For Si2C (Pm), the share of C replaced by Ge is varied until the volume per atom reaches 17.987 Å³, within 0.300 Å³. Each value comes from PBEsol in VASP. Settings available for runs: 0, 25, 50, 75 and 100 %. Intermediate values are not covered.

Starting at 50 %, the result is 16.210 Å³. This falls short of the target. A run at 0 % is needed to see which way to go, and it yields 13.055 Å³.

A straight line through the last two runs reaches the target at about 78 %. The nearest available setting is 75 %, which gives 17.880 Å³. This matches the target of 17.987 Å³ within tolerance. The search stops after three runs.